Goal: find the strain along [11-20] under uniaxial stress at which GaAs (wurtzite) has a mean nearest-neighbour distance of 2.422 Å within 0.001 Å, using LDA calculations in GPAW 26.7.0. Sampling is restricted to -2.25, -1.5, -0.75 and 0 %, with nothing in between.

Starting at −1.5 % yields 2.424 Å. Next is −2.25 %, chosen because stretching a crystal usually moves its atoms apart and the value so far is too high. It gives 2.419 Å. Neither −2.25 % nor −1.5 % hits the target of 2.422 Å within the tolerance, although the two neighbouring settings bracket it. With 2.424 Å, −1.5 % comes closest. On a straight line between their results, the target falls at about −1.80 %.